Calculations with PBE0 in the unnamed plane-wave code were used to find the pressure that brings the minimum direct gap of SiO2 (Pa-3) to 7.47 eV within 0.01 eV. Calculations are available only at 0, 1.5, 3 and 6 GPa.

At 0 GPa, the first calculation yields 7.40 eV. An end setting was used first and its value is too low. Only one side is left to search, and 3 GPa comes next, with 7.55 eV. A linear estimate based on the last two runs gives about 1.4 GPa. Of the available settings, 1.5 GPa is closest. It yields 7.47 eV. With this result inside the tolerance, the search is complete. It required three runs.